Calculations with HSE06 in the unnamed code are used to find out at which share of Mg replaced by Ca the density of MgHgO2 (R-3m) equals 7.4 g/cm³, to within 0.1 g/cm³. Only the settings 0, 33.3, 66.7 and 100 % can be computed.

The first run, at 0 %, gives 7.9 g/cm³. The first run used the setting at one end of the available range, and its result was too high. Only settings on one side of it remain, so the next run uses 66.7 %, which gives 6.9 g/cm³. From the last two runs, a linear estimate puts the target at about 33 %. The run is made at 33.3 %, the nearest available setting, and gives 7.4 g/cm³. This result is within the tolerance, so the search ends here.

The table below lists every run described above, in the order in which it was made.

| share replaced (%) | density (g/cm³) |
|---|---|
| 0 | 7.9 |
| 66.7 | 6.9 |
| 33.3 | 7.4 |